### The share of Al replaced by Ti at which AlRu (CsCl type) attains a prescribed mean nearest-neighbour distance

The aim is to find the share of Al replaced by Ti at which the mean nearest-neighbour distance of AlRu (CsCl type) reaches 2.5996 Å within 0.0040 Å. Each run uses r2SCAN in VASP 6.6.1. Only the settings 0, 25, 50, 75 and 100 % are available for calculation.

The search starts at 75 %, which gives 2.6370 Å.

Too high a value results. A second run at 25 % is made to find the direction and gives 2.6016 Å. The deviation from 2.5996 Å is within the tolerance. In total, the search took two runs.